**Data on B4As2PN (Pmm2): pressure and the resulting change in volume per atom**

Runs with PBE+D3(BJ) in GPAW 26.7.0 are used to find the pressure at which B4As2PN (Pmm2) has a change in volume per atom of -8.93 %, to within 0.40 %. Calculations are available only at the following settings: 1.5, 3, 4.5 and 6 GPa.

The search begins at 6 GPa, which gives -13.67 %.

The search proceeds to 3 GPa and obtains -9.18 %. This follows from the first run, made at the edge of the range, having returned too low a value, which left only one side to explore. That is close enough to -8.93 %, and no further runs are made. In total two runs were needed.